# Pressure needed to reach a target density in Y2MgO4 (I4/mmm)

For Y2MgO4 (I4/mmm), the question is which pressure gives a density of 5.31 g/cm³, within 0.01 g/cm³. Calculations with PET-OMat-S, run in UPET, are used to answer it. Calculations are available only at the following settings: 0, 2, 4 and 8 GPa.

At 0 GPa, the starting point, the result is 5.17 g/cm³. Because pressure raises the density, a result that is too low tells us which side to search on. The next run uses 2 GPa and gives 5.23 g/cm³. From the last two runs, a linear estimate places the target at roughly 4.7 GPa. The next run is at 4 GPa, the closest available setting, and yields 5.30 g/cm³. This meets the target within the tolerance, and the search stops after three runs.